The task is to find, among 11 crystals of three elements, one whose minimum direct gap equals 2.18 eV to within 0.10 eV. Candidates are calculated one after another with HSE06@PBE, using GPAW. The crystal structures used here had previously been relaxed with PBEsol. Each candidate's mean atomic mass is known from the outset and appears in the table below.

```
candidate         mean atomic mass (u)
Si5GeN8 (Pm)                        23
HfGeO4 (Pc)                         53
MgZn3S4 (I-42m)                     44
MgZnO2 (Pc)                         30
ZnPbS2 (R3m)                        84
BaLiP (P-6m2)                       58
Ge3SnSe8 (P-4)                      81
PbH2O2 (Cm)                         48
Li3AsO4 (Pmn2_1)                    20
LaBN2 (P-1)                         44
In2CdS4 (I-4)                       67
```

The choice of candidates is guided by a trend seen in earlier results for crystals of three elements, in which a higher mean atomic mass is mostly accompanied by a smaller minimum direct gap.

1. For In2CdS4, the first crystal examined, the result is 2.41 eV.
2. Too high, then. Moving to a higher mean atomic mass leads to Ge3SnSe8 (81 u), for which the calculation returns 2.20 eV.

The result identifies this crystal as the one sought, which concludes the search.